The question is at which biaxial strain in the (0001) plane the volume per atom of Pb2SeS (R-3m) reaches 27.10 Å³, within 0.04 Å³. Calculations with PBEsol in GPAW answer it. Only the settings -1.5, -0.75, 0, +0.75 and +1.5 % are available for runs.

The search starts at 0 %. The value there is 26.92 Å³. The result up to now is too low. The relevant fact is that stretching a crystal usually gives it more volume. This points toward +1.5 %. At +1.5 % the value is 27.25 Å³.

A straight line through the two latest points reaches the target at roughly +0.82 %. The setting +0.75 % comes closest. The run there gives 27.10 Å³. The result matches the target of 27.10 Å³ within the tolerance. The search stops after three runs.